The aim is to find the biaxial strain in the (0001) plane that brings the mean nearest-neighbour distance of SiGe (P-3m1) to 2.396 Å, within 0.001 Å. We answer this with r2SCAN in VASP. The available settings are limited to 0, +1, +2 and +3 %.

We start at +1 % and obtain 2.407 Å.

We know that stretching a crystal usually moves its atoms apart. As the present value is too high, the search continues with 0 % and obtains 2.396 Å.

The result meets the target of 2.396 Å within the tolerance, so the search stops after two runs.